Search among films that contain yttrium for a target band gap

Using PBEsol in the unnamed plane-wave code, we searched among 10 films that contain yttrium for one whose band gap is 4.8 eV, allowing a deviation of 0.2 eV, and calculated the candidates one by one.

For each of the candidates, the mean nearest-neighbour distance is available from previous calculations, as shown below.

```
candidate       crystal structure                    film  mean nearest-neighbour distance (Å)
YSc2In2N5(100)               C2/m                  18.7 Å                               2.2175
YPO4(110)                I4_1/amd                  12.2 Å                               1.6707
Y2Si2O7(110)                 C2/m                  16.1 Å                               1.7393
LaYO3(10-10)                  R32                   6.9 Å                               2.1867
YGaPt2(10-10)            P6_3/mmc                  11.3 Å                               2.6285
YAl4N5(100)                  C2/m                  13.0 Å                               1.9691
La3YO6(11-20)                P3m1                   7.7 Å                               2.2481
YRu2Si2(100)               I4/mmm                   4.1 Å                               2.4606
Y2O3(100)                       –  11 Å, O at the surface                               2.2105
YBi(110)                rock salt                  11.0 Å                               3.0747
```

Earlier results for films that contain yttrium show that those with a larger mean nearest-neighbour distance mostly have a smaller band gap, and this was used to guide the choice of candidates.

We began with YBi(110) and obtained a band gap of 0.0 eV. This is too low, so we turned next to a crystal with a smaller mean nearest-neighbour distance, namely LaYO3(10-10), whose mean nearest-neighbour distance is 2.1867 Å. It gave 2.8 eV. Since the value lay below the target, the next candidate was Y2Si2O7(110), which has a smaller mean nearest-neighbour distance of 1.7393 Å, and its calculation returned 4.3 eV. The result was too low. We therefore chose a candidate with a smaller mean nearest-neighbour distance, YPO4(110) with 1.6707 Å, and obtained 4.9 eV. This is the crystal that was sought, so the search ended here after four runs.